At which strain along [001] under uniaxial stress does the band gap of SnO2 (rutile) reach 2.78 eV, within 0.01 eV? Calculations with HSE06 in VASP can answer this. The crystal structures were relaxed beforehand with a different method, PBEsol. Runs were possible at a fixed set of settings only. These were -0.8, 0, +0.8 and +1.6 %.

A first calculation at 0 % gives 2.83 eV.

The result is above the target. We need a second point to learn the direction. At +0.8 %, we get 2.78 eV. The target is reached, and the search ends after two runs.